At which biaxial strain in the (001) plane does the minimum direct gap of MgCu2SiS4 (I-42m) come to 1.568 eV, within 0.007 eV? Calculations with PBEsol, run in Quantum ESPRESSO, are used to find out. Runs can be carried out at 0, +0.75, +1.5 and +2.25 %, and nowhere in between.

Starting at 0 %, the result is 1.647 eV. A value above the target from the first run, taken at an end of the range, leaves only one direction open. Next in that direction is +0.75 %, with a result of 1.618 eV.

A linear estimate from the last two runs puts the target at roughly +2.04 %. The closest setting available is +2.25 %, and it gives 1.549 eV. The last two runs, joined by a straight line, reach the target at approximately +1.84 %. The next run is therefore at +1.5 %, which gives 1.585 eV. Neither +1.5 % nor +2.25 % gives a result within the tolerance, although the target, 1.568 eV, lies between them. The closer of the pair is +1.5 %, at 1.585 eV. Interpolating linearly between them gives an estimate of about +1.85 %.